# Picking one of the crystals of three elements by its minimum direct gap

Task: among 13 crystals of three elements, locate one whose minimum direct gap lies within 0.3 eV of 8.0 eV. Each candidate gets its own G0W0@HSE06 calculation in VASP 6.6.1. We take structures that were relaxed beforehand with HSE06, not with the method of these calculations.

The mean atomic mass is already known for every candidate:

```
candidate	structure	mean atomic mass (u)
CaAg2S2	P-3m1	64.0
GaBN2	R3m	27.1
TiPbS3	P4mm	70.2
HfSiO4	F-43m	45.1
AlInAs2	P3m1	72.9
LiGaS2	I-42d	35.2
SiGeO4	I-4	27.5
TiSiO4	F-43m	23.3
Sc2GaN3	C2/c	33.6
Al3InP4	Amm2	40.0
TiGeO4	I-4	30.7
InBN2	R3m	38.4
GeCO4	I-4	24.8
```

For crystals of three elements, earlier results link a higher mean atomic mass to a smaller minimum direct gap in most cases. That guides which candidate comes next.

Starting candidate Al3InP4. Result: 2.5 eV. That is too low, so we move to a crystal with a lower mean atomic mass: TiSiO4, at 23.3 u. It gives 7.9 eV. The result meets the target of 8.0 eV, so this crystal is the answer.